**Locating a target maximum gap near the Fermi level within point defects in crystals that contain silicon**

Target: maximum gap near the Fermi level of 1.7 eV, tolerance 0.1 eV. Candidates: 9 point defects in crystals that contain silicon. Method: PBE. Program: VASP. Calculations are made one candidate at a time. For each candidate, the distance to the site's neighbours from earlier calculations is as follows.

| candidate | crystal structure | defect | mean distance to neighbours (Å) |
|---|---|---|---|
| SiGeO4 | C222_1 | F-doped, cell of 24 atoms | 2.11 |
| Si7Sn | P-43m | Bi-doped, cell of 32 atoms | 2.73 |
| SiGe5N8 | I-4 | 20% Ga | 1.90 |
| Si3Sn2C5 | P3m1 | P-doped, cell of 30 atoms | 2.26 |
| TiSi2O6 | C222 | Ga-doped, cell of 36 atoms | 1.83 |
| Si3GeO8 | P2/m | 12.5% N | 1.83 |
| Al2SiO5 | Pnma | Zn-doped, cell of 32 atoms | 2.07 |
| TiSiC2 | P6_3mc | N-doped, cell of 32 atoms | 1.94 |
| Si2GeN4 | I-42d | V-doped, cell of 28 atoms | 1.89 |

For point defects in crystals that contain silicon, earlier results indicate that distance to the site's neighbours and maximum gap near the Fermi level mostly move in opposite directions: a larger distance to the site's neighbours goes with a smaller maximum gap near the Fermi level. This relation is used to select candidates.

For P-doped Si3Sn2C5, the first crystal calculated, the maximum gap near the Fermi level comes out as 0.9 eV.

Since the value falls short of the target, the search moves to a smaller distance to the site's neighbours. F-doped SiGeO4, at 2.11 Å, gives 1.7 eV.

The search is complete: the crystal sought has been identified after two runs.